Which of 12 crystals of space group R-3m that contain oxygen has a minimum direct gap of 3.46 eV, to within 0.10 eV? The minimum direct gap is calculated with r2SCAN+D3(BJ) in VASP, one candidate at a time.

The candidates, with their known mean atomic mass:

```
candidate,mean atomic mass (u)
KLaO2,52.5
RbLaO2,64.1
LaAgO2,69.7
AlAgO2,41.7
LiAlO2,16.5
GaAgO2,52.4
ZrO2,41.1
Cs2O,93.9
ScHO2,19.5
MgZnO2,30.4
KBiO2,70.0
Tl2O,141.6
```

For crystals of space group R-3m that contain oxygen, earlier results link a higher mean atomic mass with a smaller minimum direct gap in most cases. That trend steers the choice of candidate.

Starting with Cs2O, the result is 2.08 eV. That is too low, so next comes a crystal with a lower mean atomic mass: LaAgO2, at 69.7 u. It gives 3.43 eV. This is the crystal that was looked for, so the search ends here.